Which of 12 crystals that contain oxygen has a Young's modulus of 376.81 GPa, within 10.00 GPa? We calculate the Young's modulus one candidate at a time with PBEsol in Quantum ESPRESSO. We start from the formation energy of the candidates, as found in earlier calculations.

```
candidate         structure  formation energy (eV/atom)
Al2O3                  R-3c                     -3.1071
CdCO3                  R-3c                     -1.4146
CaMgC2O6                R-3                     -2.2516
LiTaO3                  R3c                     -2.7785
NaNbO3     cubic perovskite                     -2.5428
BeO                P4_2/mnm                     -2.8157
HfTiPb2O6             Fm-3m                     -2.4961
SrWO4                I4_1/a                     -2.7029
Cd2GeO4               I-42d                     -1.3820
Al2O3                   R3m                     -2.9993
Al2O3                  C2/m                     -3.0790
CaCrO4             I4_1/amd                     -2.4498
```

Among crystals that contain oxygen, a higher formation energy has mostly gone with a lower Young's modulus in earlier results. We use this to pick candidates.

1. We start with BeO, which gives 318.08 GPa.
2. The value is too low, and Al2O3 (R-3c), having a lower formation energy of -3.1071 eV/atom, is therefore examined. It gives 378.37 GPa.

With this result the crystal meets the target of 376.81 GPa, and we stop after two runs.